Which of 10 crystals of three elements has a minimum direct gap of 5.753 eV, within 0.200 eV? We calculate the minimum direct gap with HSE12s in VASP 6.6.1, one candidate at a time. For the geometry, we relied on structures that had already been relaxed with r2SCAN. Here is the mean atomic mass of each candidate, known before the search begins.

| candidate | mean atomic mass (u) |
|---|---|
| AlGaSe5 (I-4) | 70.2 |
| CdSiP2 (I-42d) | 50.6 |
| BaSnO3 (R-3) | 60.8 |
| SiPbP2 (I-42d) | 74.3 |
| SrAg2Te2 (P-3m1) | 111.7 |
| In3AsP2 (Imm2) | 80.2 |
| Ti2N2O (I4/mmm) | 27.9 |
| SrAg2Se2 (P-3m1) | 92.3 |
| LiBO2 (I-42d) | 12.4 |
| GaAgTe2 (I-42d) | 108.2 |

Earlier results show that, for crystals of three elements, the minimum direct gap is mostly smaller where the mean atomic mass is higher. This is the rule we use to pick candidates.

The first candidate is GaAgTe2, and its minimum direct gap comes out at 1.280 eV. Too low. The next candidate should have a lower mean atomic mass, so we pick CdSiP2, with 50.6 u, and get 1.973 eV. The result is below the target. We therefore move to a lower mean atomic mass and try LiBO2 (12.4 u), which gives 9.640 eV. Drawing a straight line through the last two results, we expect the target near a mean atomic mass of 31.8 u. The closest remaining candidate is Ti2N2O, at 27.9 u, which gives 2.328 eV. Here the search stops. If we follow the rule that guided it and take the results so far into account, the wanted crystal should have a mean atomic mass no lower than 12.4 u and no higher than 27.9 u. No untried candidate lies in that interval. Our closest result was for Ti2N2O, which gave 2.328 eV.